## Search for the strain along [0001] under uniaxial stress that gives Si3N4 (P31c) a target band gap

At which strain along [0001] under uniaxial stress does Si3N4 (P31c) have a band gap of 4.18 eV? A deviation of up to 0.03 eV is accepted. The search uses PBEsol calculations run in GPAW. Before these calculations, all structures were relaxed with PBE. No runs can be made at settings other than -2.4, -1.2, 0, +1.2 and +2.4 %.

At 0 %, the first run gives 4.52 eV. The value is too high. A single run cannot show the direction. So a second run is made at −2.4 %, giving 4.20 eV. The condition is fulfilled. No further runs are needed.